## Screening crystals of space group Cm for a given effective hole mass

The aim is to find, among 11 crystals of space group Cm, one with an effective hole mass of 0.24 mₑ, to within 0.05 mₑ. Candidates are calculated one after another with PBE+D3(BJ), using VASP.

For each candidate, the band gap is already available from earlier work. The table lists them.

```
candidate    band gap (eV)
WMo3S8               0.814
W2MoTeS5             0.844
ZrHf3N4Cl4           2.054
Ga5InSe4S2           0.881
AlInSe2              1.156
AlGa3Te2Se2          0.466
ZrHfSeS3             0.592
CdSnO2               0.867
AsPI4N2              1.219
ZrHf2SeS5            0.678
AlAgBr2Cl2           2.450
```

The choice is guided by a trend seen earlier for crystals of space group Cm. Those with a larger band gap mostly show a larger effective hole mass. For W2MoTeS5, the first candidate, the result is 0.82 mₑ. That is above the target, so the next candidate has a smaller band gap: ZrHfSeS3, at 0.592 eV. It gives 0.55 mₑ. Above the target. Next is AlGa3Te2Se2, with a band gap of 0.466 eV, which is smaller. The calculation gives 0.21 mₑ. This crystal is the one that was looked for, so the search stops here.